### A worked search: matching a target formation energy among crystals that contain aluminium

Using PET-OMat-S in UPET, we calculate the formation energy of one candidate at a time, looking among 15 crystals that contain aluminium for one that gives -0.475 eV/atom within 0.020 eV/atom.

Earlier calculations give the volume per atom for every candidate, as shown in the following table.

| candidate | structure | volume per atom (Å³) |
|---|---|---|
| TiAlMoC | P-3m1 | 13.666 |
| Al2Ga3InAs5P | Cm | 24.120 |
| Al2GaAs2P | Imm2 | 22.654 |
| Al5As2P3 | R3m | 21.898 |
| Al2Ga2Sb3As | Fmm2 | 28.431 |
| Al5AsP4 | I-4 | 21.373 |
| YAl8Au4 | I4/mmm | 17.869 |
| TiAlB4 | Pmmm | 8.498 |
| Nb4AlGaC2 | P-3m1 | 14.801 |
| AlCdSbSe | R3m | 29.924 |
| TaNbAl6 | C2/m | 16.016 |
| Zn2Al2Pd5Pt7 | I-42m | 15.009 |
| AlIn2As3 | P3m1 | 27.500 |
| Al5InSb6 | P3m1 | 31.243 |
| YScAlN3 | Amm2 | 12.148 |

Among crystals that contain aluminium, earlier results show that the formation energy is mostly higher when the volume per atom is larger. This guides our choice of candidate.

First up is YScAlN3, for which we obtain -1.405 eV/atom. To bring the value up toward the target, we try Al5InSb6, with a larger volume per atom of 31.243 Å³. The result is -0.127 eV/atom. From a linear estimate through the last two points, the target lay near a volume per atom of 26.043 Å³. The nearest candidate left was AlIn2As3, with 27.500 Å³. Its result was -0.292 eV/atom. A linear estimate from the last two results suggests a volume per atom of about 23.349 Å³. Among the crystals still left, Al2GaAs2P is nearest, at 22.654 Å³. Its result is -0.463 eV/atom. This is within the tolerance of the target, so this crystal is the one we were looking for.